### Strain along [010] under uniaxial stress required for a target uniaxial stress of Si3GeO8 (C2)

The strain along [010] under uniaxial stress is sought at which Si3GeO8 (C2) has a uniaxial stress of -0.8 GPa within 0.1 GPa. Each run is an r2SCAN calculation in VASP. The accessible settings are limited to -1.6, -0.8, +0.8 and +1.6 %.

A first run at -0.8 % yields -0.4 GPa.

With the value too high and given that more stretching needs more tensile stress, the next run uses -1.6 %. It gives -0.8 GPa. The result is within the tolerance, so the search stops here, after two runs.